## Setting the formation energy of HgGeCl6 (single layer) through the share of Cl replaced by Br

At what share of Cl replaced by Br does the formation energy of HgGeCl6 (single layer) come to −0.58 eV/atom, within 0.01 eV/atom? The runs below, done with PBEsol in VASP 6.6.1, answer this. Keep in mind that we can run it at 0, 16.7, 50, 83.3 and 100 %, and at no other setting.

The first run was at 0 %, with a result of −0.74 eV/atom. Next comes 16.7 %, with a result of −0.72 eV/atom. The reason for this choice is that the first run, at an end of the available settings, gave a value that was too low, which leaves only one side open. That step went the right way but not far enough, so the next run was at 50 %, further on. It gave −0.67 eV/atom. The result moved towards the target but didn't reach it, so I went on to 83.3 %, which gave −0.61 eV/atom. A straight line through the last two runs reaches the target at about 100 %. The nearest setting available is 100 %, which gave −0.58 eV/atom. This result is close enough to −0.58 eV/atom, so no further runs are needed. The search took five runs in total.